# Matching of a target effective electron mass within a set of crystals that contain cadmium

The task is to identify which of 8 crystals that contain cadmium has an effective electron mass of 0.06 mₑ within 0.01 mₑ. Candidates are calculated one after another with PBEsol+D3(BJ), using GPAW 26.7.0. Structural relaxation was carried out with r2SCAN before the calculations reported here.

The band gap of each candidate, known from earlier calculations, is listed in the following table.

```
candidate      structure  band gap (eV)
In2CdSe4             I-4           0.92
Mg5Cd6HgTe6S6       P31m           0.38
MgCd5SeS5           P31m           1.22
ZnCdSe2             P3m1           0.60
MgCdSe2             P3m1           1.16
Cd5PbSe3S3          P3m1           0.83
MgCd5Se3S3          P3m1           0.80
ZnCd3Se4              Pm           0.53
```

Candidates were chosen with reference to earlier results for crystals that contain cadmium, which show that a larger band gap mostly goes with a larger effective electron mass.

1. Starting with MgCd5SeS5, a value of 0.13 mₑ is obtained.
2. As the value exceeds the target, a candidate with a smaller band gap is chosen, namely MgCd5Se3S3 (0.80 eV), which yields 0.10 mₑ.
3. Since the value is too high, the search moves to a smaller band gap. For ZnCd3Se4, with 0.53 eV, 0.06 mₑ is obtained.

As this value lies within the tolerance of the target, the search among the crystals was concluded with this candidate.